The question here is which of 11 crystals of four elements has a band gap of 1.234 eV, within 0.100 eV, where the band gap is calculated with r2SCAN in GPAW 26.7.0 one candidate at a time. The crystal structures used here had been relaxed beforehand with PBEsol. Below, each candidate is shown with its mean atomic mass, known beforehand.

```
candidate	structure	mean atomic mass (u)
CdSnTeSe	R3m	109
ZnCd3SeS3	P3m1	72
InFeH2Se4	Pm	61
GeSnPbC	P3m1	103
Al3GaAsP3	R3m	40
Li2ZrMoO6	R3	30
MgCd3SeS3	P3m1	67
SrLi4Se2Br2	P4/mmm	48
YSc3GaN5	Cm	36
CdPbSe2O6	Pm	57
Fe2Co2Ni3Pd	Pmm2	64
```

Since earlier results for crystals of four elements show that those with a higher mean atomic mass mostly have a smaller band gap, we let the mean atomic mass guide which candidate comes next.

Starting with CdSnTeSe, the band gap is 0.000 eV. Because the result is too low, we choose ZnCd3SeS3 next, whose mean atomic mass of 72 u is lower. Its value is 1.230 eV. This is the crystal we were looking for, so the search ends here, after two runs.